We want the band gap of HfO2 (P2_1/c) to come to 4.020 eV, within 0.010 eV, by changing the biaxial strain in the (001) plane. Calculations with PBE in Quantum ESPRESSO show when it does. The choice is limited to -2, -1, 0, +1 and +2 %, the only settings at which runs can be made.

Start with −2 %: the result is 4.272 eV.

The first result, taken at an end of the range, was too high. That leaves settings on one side only, so we go on with 0 %, which yields 4.115 eV.

From the last two runs, a linear estimate puts the target at about +1.2 %. At +1 %, the nearest available setting, the result is 4.065 eV.

A linear estimate from the last two runs points to about +1.9 %, so we run at +2 %, the closest setting, and get 4.021 eV.

That is close enough to 4.020 eV, so we stop.

The runs described above appear below in the same order as they were made.

```
strain (%)  band gap (eV)
−2                  4.272
0                   4.115
1                   4.065
2                   4.021
```